Which of 9 films that contain selenium has an ionisation energy of 5.029 eV, within 0.040 eV? The ionisation energy is calculated with PBE in CP2K, one candidate at a time. The crystal structures were relaxed beforehand with r2SCAN. The band gap of every candidate has been calculated before. These values appear in the table.

```
candidate,crystal structure,film,band gap (eV)
Ge2SnTe2Se(11-20),P3m1,6.3 Å,0.71
ZnPbSeS(10-10),P6_3mc,6.8 Å,1.97
MgZnSe2(11-20),P3m1,10.4 Å,2.29
HgSe(11-20),wurtzite,6.6 Å,1.16
MgSe(110),zinc blende,4.2 Å,3.12
CdPbSeS(11-20),P3m1,6.1 Å,1.13
Hg3Te2Se(100),I-4m2,4.5 Å,1.05
Rb2Se(110),antifluorite,23.0 Å,1.55
InAgSe2(110),I-42d,8.6 Å,1.15
```

Earlier results for films that contain selenium show that a larger band gap mostly goes with a higher ionisation energy. This guides the choice among these candidates.

We start with InAgSe2(110), which gives 5.652 eV.

The result is above the target, so we pick a crystal with a smaller band gap. This is Ge2SnTe2Se(11-20), with 0.71 eV. It yields 5.033 eV.

This crystal meets the target. No further candidates are needed.